The task was to find, by calculation with PBE in SIESTA, the biaxial strain in the (0001) plane at which ZnCdHgS3 (P3m1) has a mean nearest-neighbour distance of 2.4629 Å within 0.0020 Å. I should say that runs are possible at -2, -1, 0, +1 and +2 % and at nothing in between.

The first run was at 0 %, with a result of 2.4771 Å. The value so far is too high. Since stretching a crystal usually moves its atoms apart, the next setting belongs on the side that corrects this, so I tried -1 %, which gives 2.4694 Å.

The linear estimate from the two latest runs is about -1.8 %. At -2 %, the nearest setting available, the result was 2.4624 Å. This result is close enough to 2.4629 Å, so no further runs are needed. The search took three runs in total.